The search covers 9 crystals with the cubic perovskite structure. Goal: a density of states near the Fermi level of 1.319 states/eV per atom, within 0.040 states/eV per atom. Each candidate is run separately with r2SCAN+rVV10 in VASP. Before these calculations, all structures had been relaxed with PBEsol. For all candidates, the mean atomic mass is available beforehand:

```
candidate,mean atomic mass (u)
VPbSe3,99.0
NdIrO3,76.9
VPbS3,70.9
NdCoO3,50.2
NdNiO3,50.2
NdVO3,48.6
NdCrO3,48.8
NdMnO3,49.4
VPbO3,61.2
```

For crystals with the cubic perovskite structure, a higher mean atomic mass has mostly come with a lower density of states near the Fermi level in earlier results, and the choice uses this.

NdMnO3 comes first, with a density of states near the Fermi level of 1.408 states/eV per atom. Above target, so NdCoO3 is chosen for its higher mean atomic mass of 50.2 u. It yields 2.599 states/eV per atom. The result for NdCoO3 moved away from the target, against the rule of thumb. Mean atomic mass is not all that counts. To bring the value down, the next candidate has a higher mean atomic mass: NdIrO3 (76.9 u). It returns 1.317 states/eV per atom. Done in three runs: this crystal is the one that was looked for.